Which of 11 crystals of space group R3m has a Debye temperature of 487.18 K, within 20.00 K? We calculate the Debye temperature for one candidate at a time with PBEsol in the unnamed code. Before starting, we gather the volumes per atom of the candidates from earlier calculations, as shown in the table below.

```
candidate    volume per atom (Å³)
Sc2GaIn2N5                  11.36
GaIn4P5                     24.34
Ga2In5Sb7                   32.90
Mg2Zn3TeSe4                 25.01
Ti7TaC4                     13.09
Zn5Te2Se3                   24.55
InBSbN                      17.08
Ge2SnN4                     11.07
K2BrClO6                    16.77
MgTe                        33.38
ScZnInO4                    12.54
```

Previous results for crystals of space group R3m point to a simple trend, in which those with a larger volume per atom mostly have a lower Debye temperature. The choice of candidates follows this trend. K2BrClO6 goes first, with a Debye temperature of 252.35 K. The result is below the target, so we pick a crystal with a smaller volume per atom. Ge2SnN4, at 11.07 Å³, gives 633.22 K. Going by a linear estimate through the last two results, the target lies at a volume per atom near 13.26 Å³. Among the remaining crystals, Ti7TaC4 is closest with 13.09 Å³, and it gives 489.79 K. Its value matches the target of 487.18 K within the tolerance, so this is the crystal the search was meant to find.